### Finding the pressure that gives Te2H3C4NO (P-1) a chosen density

Calculations with r2SCAN+D3(BJ), run in the unnamed code, can tell us at which pressure the density of Te2H3C4NO (P-1) comes to 3.45 g/cm³, within a tolerance of 0.05 g/cm³. Only the following settings can be computed: 0, 2, 4 and 8 GPa.

A first calculation at 2 GPa yields 3.97 g/cm³. The value so far is too high. Since pressure raises the density, the next setting to try is 0 GPa, on the side this points to. It gives 3.48 g/cm³. The target of 3.45 g/cm³ has now been reached closely enough, and the search finishes after two runs.